Using r2SCAN in the unnamed plane-wave code, we look through 13 crystals that contain lanthanum one by one for a band gap of 1.351 eV, within 0.200 eV.

Earlier calculations give the following volumes per atom for the candidates.

\begin{tabular}{lr}
\hline
candidate & volume per atom (Å³) \\
\hline
La2AlRuO6 (Fm-3m) & 11.566 \\
LaLuAl2O6 (I-42m) & 10.401 \\
LaYAl2O6 (R32) & 10.546 \\
La3YAl4O12 (Im-3m) & 10.641 \\
CaLaSn (P6\_3/mmc) & 31.254 \\
LaMnSbO (P4/nmm) & 21.663 \\
LaH (NiAs type) & 18.216 \\
LaBi (rock salt) & 36.938 \\
La2O3 (R-3) & 18.883 \\
La2HS2F (P-6m2) & 18.957 \\
LaH3 (Fm-3m) & 10.814 \\
LaRhSi (P2\_13) & 21.767 \\
LaInGe (P6\_3/mmc) & 26.360 \\
\hline
\end{tabular}

Among crystals that contain lanthanum, a larger volume per atom has mostly gone with a smaller band gap in earlier results. We use this to choose the next candidate.

The first candidate is La2O3, and its band gap comes out as 4.036 eV. The result is too high. Choosing a larger volume per atom, we take CaLaSn, whose volume per atom is 31.254 Å³, and get 0.000 eV. The linear estimate from the last two results is a volume per atom of about 27.113 Å³. The closest remaining candidate is LaInGe, at 26.360 Å³, which gives 0.000 eV. The result is too low. Choosing a smaller volume per atom, we take LaMnSbO, whose volume per atom is 21.663 Å³, and get 0.728 eV. The value falls short of the target, which points to a smaller volume per atom. The next candidate is La2HS2F, with 18.957 Å³, giving 2.402 eV. Across five runs, nothing turned up. The results and the search rule together point to a volume per atom somewhere between 18.957 Å³ and 21.663 Å³, and no remaining candidate has a value there. Of those calculated, LaMnSbO came closest, with 0.728 eV.